A search over the strain along [0001] under uniaxial stress for a target mean nearest-neighbour distance of Ge3N4 (P6_3/m)

The aim is to find the strain along [0001] under uniaxial stress at which the mean nearest-neighbour distance of Ge3N4 (P6_3/m) equals 1.8710 Å to within 0.0007 Å. I use PBE calculations carried out with SIESTA. Only the settings -1.6, -0.8, 0, +0.8 and +1.6 % could be computed, so the answer has to be chosen from among them.

A first calculation at -0.8 % results in 1.8624 Å. At this point my result was too low. It is known that stretching a crystal usually moves its atoms apart, so the next setting I chose was 0 %, and it yielded 1.8659 Å.

Drawing a straight line through the two most recent results, I place the target at about +1.17 %. The calculation at +0.8 %, the closest setting available, yields 1.8688 Å. Following a straight line through the last two runs, the target should lie near +1.41 %. The nearest available setting, +1.6 %, gives 1.8711 Å. This is close enough to 1.8710 Å to meet the tolerance, and I stopped there.

Below, the runs appear in the order of their execution.

```
strain (%)  mean nearest-neighbour distance (Å)
-0.8                                     1.8624
0                                        1.8659
0.8                                      1.8688
1.6                                      1.8711
```